## A target band gap among crystals that contain zinc

Using mBJ in VASP, the band gap is calculated candidate by candidate until one of the 11 crystals that contain zinc comes within 0.08 eV of 2.52 eV. The geometries come from an earlier relaxation with PBEsol.

For each candidate, the table gives the mean atomic mass, which is known beforehand.

```
candidate   structure  mean atomic mass (u)
ZnAlInSe4         I-4                  74.7
Zn2CdSnO4        Imm2                  53.2
Zn2CdSe2S       I-4m2                  72.2
Zn4SiGeO8        P3m1                  35.0
Zn4CdS5         I-4m2                  53.4
Mg3Zn3W2N8         Pm                  46.8
Mg6ZnO7          R-3m                  23.1
MgZnCd4Te6         Cm                 108.7
MgZn3Se2S2         Cm                  55.3
Zn4Te2SeS          C2                  78.5
MgZnS2           P3m1                  38.5
```

Among crystals that contain zinc, a higher mean atomic mass has mostly gone with a smaller band gap in earlier results, and the search uses this as a guide.

First in line is Mg6ZnO7, with a band gap of 5.39 eV. Too high. The search turns to ZnAlInSe4, whose mean atomic mass of 74.7 u is higher, and finds 2.45 eV. With this result, the search has found its crystal.